Matching a required maximum gap near the Fermi level within tin-doped crystals that contain selenium

This section searches 10 tin-doped crystals that contain selenium for a maximum gap near the Fermi level of 0.880 eV ± 0.030 eV. Calculations use PBEsol in VASP, one candidate at a time.

For each candidate, the distance to the site's neighbours from earlier calculations is listed below.

| candidate | crystal structure | defect | mean distance to neighbours (Å) |
|---|---|---|---|
| Na3AsSe3 | R3c | Sn-doped, cell of 28 atoms | 2.619 |
| GeSb2Te3Se | – | Sn-doped, sheet, cell of 28 atoms | 3.061 |
| CdPbSe2 | P6_3mc | Sn-doped, cell of 32 atoms | 2.769 |
| TaCu3Se3S | R3m | Sn-doped, cell of 32 atoms | 2.541 |
| TaCu2AgSe4 | P-42m | Sn-doped, cell of 32 atoms | 2.583 |
| Ga2HgSe4 | I-4 | Sn-doped, cell of 35 atoms | 2.709 |
| Sc2Sb2Te5Se | Cm | Sn-doped, cell of 30 atoms | 3.285 |
| Bi2Sb2Te5Se | – | Sn-doped, sheet, cell of 20 atoms | 3.036 |
| Sb4Te4SeS | – | Sn-doped, sheet, cell of 20 atoms | 3.041 |
| AlCdAsSe | R3m | Sn-doped, cell of 28 atoms | 2.708 |

For tin-doped crystals that contain selenium, earlier results indicate that the maximum gap near the Fermi level is mostly smaller where the distance to the site's neighbours is larger. Candidates are selected accordingly.

The first candidate is Sn-doped Sc2Sb2Te5Se. Its maximum gap near the Fermi level is 0.255 eV. The result falls short of the target. The next choice, Sn-doped CdPbSe2, has a smaller distance to the site's neighbours of 2.769 Å and gives 0.865 eV. The result matches 0.880 eV, so this crystal is the one sought. The search ends after two runs.